**Density among crystals that contain titanium**

For 11 crystals that contain titanium, the density is calculated successively with GFN1-xTB in tblite until one is found with a value of 6.340 g/cm³, within 0.100 g/cm³. The following table lists the candidates together with their mean atomic mass, which is already known.

| candidate | structure | mean atomic mass (u) |
|---|---|---|
| TiVCN | R3m | 31.21 |
| HfTi3C2N2 | Pmm2 | 46.77 |
| Ti5C2N3 | I4/mmm | 30.54 |
| Ti7NbS8 | P-6m2 | 42.78 |
| TiVCN | P4/mmm | 31.21 |
| TiV2C3 | Immm | 30.96 |
| ZrTi4N5 | I4/m | 35.27 |
| HfTi3C2N2 | Pmmm | 46.77 |
| Ti2VCN2 | C2 | 31.12 |
| TiIr7 | Fm-3m | 174.18 |
| Ti3CN2 | C2/m | 30.60 |

For crystals that contain titanium, the mean atomic mass and the density have been found to rise together in most cases, which informs the selection of the next candidate.

The initial candidate, HfTi3C2N2 (Pmmm), gives a value of 7.739 g/cm³. As the result is too high, TiVCN (R3m) is chosen next, its mean atomic mass of 31.21 u being lower. It produces 5.928 g/cm³. A linear estimate based on the last two calculations gives a mean atomic mass of approximately 34.75 u. The search continues with ZrTi4N5, whose mean atomic mass of 35.27 u is the nearest available, and obtains 6.280 g/cm³. This crystal thus satisfies the condition of the search, which ends here.